The band gap of MgSc2GeO6 (P2_1/c) is to be brought to 4.59 eV, within 0.01 eV, by choosing the pressure. The calculations use VASP with optB88-vdW. The geometries come from an earlier relaxation with r2SCAN. Calculations can be done at 0, 5, 10 and 15 GPa and at no other setting.

At 15 GPa, the first run gives 4.66 eV. A value that is too high at the outermost setting leaves a single direction open. The search therefore continues with 10 GPa and obtains 4.59 eV. This agrees with 4.59 eV to within the tolerance, and the search is complete.